**Finding the shear strain between [001] and [010] that gives Nb4AsP3 (C2) a target mean nearest-neighbour distance**

The question is at which shear strain between [001] and [010] the mean nearest-neighbour distance of Nb4AsP3 (C2) reaches 2.5281 Å, within 0.0009 Å. I answered it with r2SCAN calculations in VASP. The only settings I can do runs at are 0, +1.5, +3 and +4.5 %.

First I tried 0 %. That gives 2.5449 Å. With the first run placed at one end of the range of settings and its result too high, all remaining candidates lie on a single side. Among them, +1.5 % comes next, and it gives 2.5405 Å. A straight line through the last two runs reaches the target at about +5.7 %. The nearest setting I can use is +4.5 %, which gives 2.5279 Å. That falls inside the tolerance, and the search took three runs in total.